**Search over biaxial strain in the (0001) plane for a target density in Ti6AlSiC4 (P-6m2)**

For Ti6AlSiC4 (P-6m2), we look for the biaxial strain in the (0001) plane that gives a density of 4.465 g/cm³ within 0.008 g/cm³, using PBEsol calculations in VASP. Runs are possible only at -2.25, -1.5, -0.75 and 0 %, and the search therefore stays within this set.

We start at -0.75 % and obtain 4.517 g/cm³.

So far the value is too high. We know that stretching a crystal usually lowers its density. The next run therefore uses 0 % and returns 4.468 g/cm³. The value falls within the tolerance. We stop the search.